The share of Al replaced by Sc is sought at which the volume per atom of AlN (zinc blende) reaches 10.228 Å³, within 0.200 Å³. This is answered by calculations with LDA in SIESTA 5.4.2. Only the settings 0, 25, 50, 75 and 100 % are available for runs.

A first run at 100 % gives 13.892 Å³.

Too high a value was returned by the first run. That run had been made at an extreme setting. For this reason the remaining candidates all lie on one side, and 50 % is taken next. The result is 12.002 Å³.

A straight line through the last two results points to about 3 %. The closest available setting, 0 %, gives 10.230 Å³.

This is within the tolerance, and the search ends.